### Search among crystals of three elements for a target formation energy

This section looks for a formation energy of -0.771 eV/atom among 9 crystals of three elements, with a tolerance of 0.090 eV/atom. Calculations use r2SCAN in VASP and are done one by one.

Earlier calculations give the mean nearest-neighbour distance for each candidate. These values are listed below.

| candidate | structure | mean nearest-neighbour distance (Å) |
|---|---|---|
| NbIr6Mo | P-6m2 | 2.72 |
| Ga2PbTe4 | Cccm | 2.75 |
| Zr3Ge3N8 | P-6 | 1.91 |
| NbFeO4 | P2/c | 1.92 |
| Ti2Si3Ge | Aem2 | 2.62 |
| Ag2AuSn | F-43m | 2.92 |
| YVO4 | I4_1/amd | 1.81 |
| Ga3InSb4 | Amm2 | 2.68 |
| LuAuSn | P6_3mc | 2.83 |

In earlier results for crystals of three elements, mean nearest-neighbour distance and formation energy mostly rise together. We pick candidates with this in mind.

A first calculation on Ti2Si3Ge gives -0.266 eV/atom.

Too high. Next is Zr3Ge3N8, whose mean nearest-neighbour distance is smaller at 1.91 Å. The result is -0.841 eV/atom.

This crystal is the one that was looked for.